This entry seeks the biaxial strain in the (11-20) plane at which Y (hcp) has an in-plane stress of 0.58 GPa. A deviation of 0.10 GPa is accepted. The runs use MEAM in LAMMPS 22 Jul 2025. Each run must use one of the settings -1.5, -0.75, +0.75 and +1.5 %.

A first calculation at -1.5 % yields -1.27 GPa. It is known that more stretching needs more tensile stress. The value reached so far is too low. The next run therefore uses +0.75 %. Its result is 0.61 GPa. This is close enough to the target. No further runs are needed. The exact target of 0.58 GPa corresponds to roughly +0.714 %. This follows from interpolation between the runs.